Here we want to know what pressure brings the density of Ba3P (P6_3/mcm) to 5.15 g/cm³, within a tolerance of 0.10 g/cm³. Each step is a calculation with r2SCAN+SOC using the unnamed plane-wave code. In this tutorial, the only settings we can run are 0, 2, 4 and 6 GPa.

As a first run, we take 2 GPa. This gives 3.82 g/cm³. So far the value is too low. Since pressure raises the density, the next setting should lie on the side this points to, so we try 6 GPa. It gives 5.46 g/cm³.

Since the results at 2 GPa and 6 GPa fall on either side of the target, 4 GPa is a sensible next step. It gives 4.88 g/cm³. The search ends without a match. The target of 5.15 g/cm³ lies between the results for 4 GPa and 6 GPa, which are neighbouring settings, but neither result is within the tolerance. The closer one is 4 GPa, with 4.88 g/cm³. A straight line between the two results reaches the target at about 4.9 GPa.